Which of the 11 crystals of space group Cmc2_1 has a minimum optical phonon frequency of 59.1 cm⁻¹? A result within 7.0 cm⁻¹ is accepted, and the minimum optical phonon frequency is obtained for each candidate separately from PBEsol calculations in VASP 6.6.1. The table below lists the mean nearest-neighbour distance of the candidates, taken from earlier calculations.

| candidate | mean nearest-neighbour distance (Å) |
|---|---|
| Na2GeO3 | 1.9310 |
| TiSi2C3 | 1.9050 |
| AlIn2N3 | 1.9814 |
| Li2PNO2 | 1.7015 |
| Cu2SiS3 | 2.1683 |
| Ge2N2O | 1.7900 |
| Li2SiO3 | 1.7264 |
| K2S3 | 2.5053 |
| NaSi2N3 | 1.8310 |
| MgHg2O3 | 2.0577 |
| Cs2Se3 | 2.8510 |

Among crystals of space group Cmc2_1, a larger mean nearest-neighbour distance has mostly been found to go with a lower minimum optical phonon frequency. The choice of candidates is guided accordingly.

For Li2PNO2, taken first, the minimum optical phonon frequency comes out as 195.3 cm⁻¹.

Since the result exceeds the target, the next candidate should have a larger mean nearest-neighbour distance. K2S3 is chosen (2.5053 Å), and 62.3 cm⁻¹ is obtained.

This result is within the tolerance of the target, so the search among the crystals is complete.